Calculations with PET-OMat-S in UPET 0.3.1 are used to determine the pressure at which the lattice parameter c of Ti3WSi4 (Pmm2) equals 4.884 Å, within a tolerance of 0.005 Å. The setup permits calculations at 0, 2, 4, 6 and 8 GPa, and no other values can be chosen.

A first calculation is made at 4 GPa. The result is 4.859 Å. It is known that pressure usually shortens the lattice parameters. With the present value too low, the search therefore continues with 2 GPa, and the result is 4.881 Å. This agrees with the target of 4.884 Å within the tolerance, which concludes the search after two runs.